## Tuning of KAgBr2 (P-3m1) toward a target electron affinity by means of the thickness of a film with (10-10) faces

The aim is to identify the thickness of a film with (10-10) faces for which the electron affinity of KAgBr2 (P-3m1) equals 3.331 eV to within 0.020 eV. This is addressed by calculations with GPAW 26.7.0 at the PBEsol level. The set of settings for which runs are possible is limited to 3.7, 7.3, 11 and 14.7 Å.

The search is started at 11 Å, which yields 3.257 eV.

The result falls short of the target. The direction of change cannot be inferred from one run alone, so a second run is made at 14.7 Å. It gives 3.341 eV.

This result meets the target within the tolerance. The search was accordingly concluded, two runs having been made in all.